We search 9 films with (110) faces for one with an ionisation energy of 7.094 eV. A deviation of up to 0.200 eV is accepted. Each candidate is calculated in turn with HSEsol in VASP 6.6.1. All structures had already been relaxed with LDA. This is a different method from the one used for the values. Earlier calculations give the band gap of each candidate. The table lists them.

| candidate | crystal structure | film | band gap (eV) |
|---|---|---|---|
| ScAl2GaN4(110) | – | 8 Å, Ga at the surface | 2.29 |
| InSb(110) | zinc blende | 18.2 Å | 1.09 |
| YScAl2N4(110) | – | 8 Å, Y at the surface | 0.93 |
| RbKCl2(110) | P4/mmm | 12.5 Å | 6.14 |
| SiO2(110) | C222_1 | 4.3 Å | 7.45 |
| ZnSnSb2(110) | I-42d | 4.4 Å | 0.97 |
| LuScAl2N4(110) | – | 8 Å, Lu at the surface | 1.58 |
| ScAlN2(110) | – | 8 Å, Sc at the surface | 2.51 |
| SnS2(110) | I-42d | 9.5 Å | 2.33 |

Earlier results for films with (110) faces show a pattern. Those with a larger band gap mostly have a higher ionisation energy. This guides our choice among them.

The first candidate is InSb(110). Its ionisation energy comes out at 4.934 eV.

The value is too low. We therefore choose a crystal with a larger band gap. That crystal is ScAlN2(110), with 2.51 eV. It gives 4.220 eV.

Against the rule of thumb, ScAlN2(110) moved the value away from the target. The band gap is therefore not the only thing that matters. The search proceeds. Since the result is too low, the next candidate has a larger band gap. It is RbKCl2(110), whose band gap is 6.14 eV. The calculation gives 7.063 eV.

The result lies within the tolerance. So this is the crystal sought.